# Finding the share of Si replaced by P at which Si10GeSn (Cm) reaches a target lattice parameter c

We sought the share of Si replaced by P at which the lattice parameter c of Si10GeSn (Cm) reaches 9.3542 Å, within 0.0080 Å, using PBEsol calculations in VASP. Runs can be carried out only at 0, 3.33, 5 and 10 %, with no intermediate settings.

A first calculation at 5 % gives a value of 9.2340 Å. As the value falls short of the target and one run alone gives no indication of direction, we tried 0 % next and obtained 9.3521 Å. With this result inside the tolerance, the search stops, having taken two runs in total.